Which of 13 films that contain iodine has a minimum direct gap of 2.2 eV, to within 0.1 eV? Candidates are calculated one after another with r2SCAN in VASP.

Previous calculations give the following values of the mean nearest-neighbour distance for the candidates.

```
candidate	crystal structure	film	mean nearest-neighbour distance (Å)
Cu2HgI4(101)	I-42m	16.2 Å	2.601
KI(001)	–	8 Å, K at the surface	3.444
Cs2PdI6(100)	I4/mmm	17.7 Å	2.980
TlI(110)	CsCl type	11.9 Å	3.525
Cs2IBr(110)	P4/mmm	6.2 Å	3.707
BiSeI(010)	Pnma	4.2 Å	2.737
RbI(001)	–	8 Å, Rb at the surface	3.630
Ca2PI(11-20)	R-3m	12.9 Å	2.909
Cs2SnI6(111)	Fm-3m	6.7 Å	3.130
Au4IN(100)	I-4m2	7.2 Å	2.174
CsI3(001)	Pnma	10.5 Å	3.152
NaI(110)	rock salt	11.3 Å	3.139
Rb2PtI6(111)	Fm-3m	6.4 Å	2.936
```

In earlier results for films that contain iodine, those with a larger mean nearest-neighbour distance have, for the most part, a larger minimum direct gap. The selection of candidates takes this into account.

The first candidate is RbI(001), whose minimum direct gap comes out as 4.5 eV. With the value too high, Rb2PtI6(111) is chosen next for its smaller mean nearest-neighbour distance of 2.936 Å. The calculation returns 1.2 eV. Linear estimation from the two latest results points to a mean nearest-neighbour distance near 3.146 Å. The remaining candidate closest to this is CsI3(001) (3.152 Å), for which the result is 2.2 eV. This is close enough to the target of 2.2 eV, and the search concludes with this crystal after three runs.